Target: a volume per atom of 13.06 Å³ for LaEuP2O8 (I-4m2), within 0.01 Å³. To get there, the biaxial strain in the (110) plane is changed and each run is calculated in VASP 6.6.1 with PBEsol. Calculations are limited to -2, -1, 0, +1 and +2 %.

At 0 % the result is 13.12 Å³. Current value too high. As stretching a crystal usually gives it more volume, -1 % is the setting to try now. It gives 13.06 Å³. Target reached, and the search ends after two runs.